At which pressure does the band gap of SrCaSn2O6 (Fm-3m) reach 2.92 eV, within 0.03 eV? We answer this with a series of r2SCAN calculations in GPAW 26.7.0. Runs were possible at 0, 2.5, 5 and 7.5 GPa and at no other settings, which limits the question to these points.

We begin at 0 GPa, which yields 2.53 eV. With the first run at a limit of the range and its value too low, the search could move in one direction only. It turned next to 5 GPa, and the result was 2.93 eV. This lies within the tolerance, so the search ends here. An interpolation between the runs places an exact value of 2.92 eV at roughly 4.87 GPa.